Selecting among films with (001) faces by electron affinity

The search covers 8 films with (001) faces for an electron affinity of 5.346 eV ± 0.200 eV. Each candidate is calculated separately with optB88-vdW in SIESTA. Crystal structures were relaxed beforehand with PBE.

Earlier calculations provide the following band gaps for the candidates.

\begin{tabular}{lrrr}
\hline
candidate & crystal structure & film & band gap (eV) \\
\hline
KNa2I3(001) & – & 11 Å, Na at the surface & 3.46 \\
Rb2KI3(001) & – & 11 Å, Rb at the surface & 4.14 \\
BaWO4(001) & I4\_1/a & 9.7 Å & 4.43 \\
ZnSnO3(001) & C2/m & 12.0 Å & 1.47 \\
KI(001) & – & 11 Å, K at the surface & 4.11 \\
ZrGeO4(001) & I4\_1/a & 10.7 Å & 3.50 \\
Cs2KI3(001) & – & 11 Å, Cs at the surface & 4.26 \\
ScN(001) & rock salt & 4.5 Å & 0.55 \\
\hline
\end{tabular}

Among films with (001) faces, a larger band gap has mostly gone with a smaller electron affinity in earlier results. The search uses this to choose candidates.

The search starts with Cs2KI3(001): electron affinity is 0.544 eV.

To raise the value, ZnSnO3(001) (band gap 1.47 eV, so smaller) is tried: 6.330 eV.

To bring the value down, KNa2I3(001) (band gap 3.46 eV, so larger) is tried: 2.516 eV.

The search rule, applied to the data collected, narrows the required band gap to between 1.47 eV and 3.46 eV. None of the candidates still untested lies inside these limits. ZnSnO3(001) came closest, with 6.330 eV. The search is therefore stopped without a crystal that meets the target of 5.346 eV.